For SiGeSn2 (P-4m2) I look for the biaxial strain in the (001) plane that brings the in-plane stress to -0.5 GPa within 0.1 GPa. The runs are PBEsol calculations done in GPAW 26.7.0. I can only run calculations at the following settings: -1, -0.5, +0.5 and +1 %.

I start at +0.5 % and obtain 0.4 GPa.

I next try -0.5 %, because the current value is too high and more stretching needs more tensile stress. The run gives -0.5 GPa.

This result lies close enough to -0.5 GPa, and the search ends after two runs.